## Finding a match for a given elastic constant C11 in crystals of space group I-4m2 that contain phosphorus

There are 8 crystals of space group I-4m2 that contain phosphorus. We need one with an elastic constant C11 of 149.2 GPa within 2.0 GPa. Each candidate is run separately with LDA in VASP 6.6.1.

Earlier calculations give the mean nearest-neighbour distance of each candidate:

| candidate | mean nearest-neighbour distance (Å) |
|---|---|
| Al3AsP2 | 2.376 |
| Ga5SbAs2P2 | 2.408 |
| GaB2PN2 | 1.760 |
| Al2InP3 | 2.388 |
| In3As2P | 2.575 |
| In5SbAs2P2 | 2.593 |
| Al5SbAs2P2 | 2.427 |
| Al3As2P | 2.406 |

Earlier results for crystals of space group I-4m2 that contain phosphorus show that a larger mean nearest-neighbour distance mostly goes with a lower elastic constant C11. This guides the choice.

1. Start: GaB2PN2, with an elastic constant C11 of 470.3 GPa.
2. Too high. We choose Al5SbAs2P2, with a larger mean nearest-neighbour distance of 2.427 Å. It gives 138.4 GPa.
3. A straight line through the last two results puts the target at a mean nearest-neighbour distance of about 2.405 Å. Of those left, Al3As2P comes nearest (2.406 Å). It gives 146.1 GPa.
4. Too low, so we look for a smaller mean nearest-neighbour distance. Al2InP3 has 2.388 Å. It gives 148.5 GPa.

That matches the target of 149.2 GPa. This is the crystal sought.